For InCuSe2 (I-42d), the question is which share of Se replaced by S yields a lattice parameter a of 5.6306 Å, within 0.0100 Å. The answer is sought through r2SCAN calculations performed with the unnamed code. Calculations are available only at the following settings: 0, 25, 50, 75 and 100 %.

The run at 0 % returns 5.8030 Å. An extreme setting was used for the first run, and the resulting value exceeded the target. The remaining settings all lie on one side of it. Of these, 50 % came next and gave 5.6615 Å. The direction was correct, though the step was too small. At 75 %, further on, the value is 5.5899 Å. The search ends without a suitable setting. Settings 50 % and 75 % are adjacent and bracket the target of 5.6306 Å, but both results fall outside the tolerance. Of the two, 50 % comes closest, at 5.6615 Å. A straight line between them would meet the target near 61 %.